Finding the thickness of a film with (110) faces at which CdSe (zinc blende) reached a chosen electron affinity

The question was at which thickness of a film with (110) faces CdSe (zinc blende) would have an electron affinity of 4.28 eV, to within 0.04 eV. Calculations with RPBE in Quantum ESPRESSO were used to answer it. Before these calculations, all structures had been relaxed with PBEsol. Because runs were possible at 4.3, 8.6, 12.9 and 17.2 Å only, the search was restricted to this set of settings.

The search began at 4.3 Å, with a result of 3.61 eV. With the first result too low at the outermost setting, only one direction was left to search. I then ran 12.9 Å, and it gave 4.28 eV. This result was close enough to the target of 4.28 eV, and the search was stopped after two runs.